The task in this entry is to find the biaxial strain in the (001) plane at which the maximum zone-centre phonon frequency without LO shift of Ta3NbC4 (Pm-3m) comes to 536.24 cm⁻¹, with a tolerance of 0.80 cm⁻¹. I use SevenNet-l3i5 in SevenNet. Only the settings 0, +0.8, +1.6 and +2.4 % are open to calculation.

I start at 0 % and obtain 530.13 cm⁻¹.

The first run used a setting at one end of the available range, and its result was too low. Only the settings on one side of it are left, so I run +0.8 % next. It gives 536.11 cm⁻¹.

The result falls inside the tolerance, and I stop the search at this point.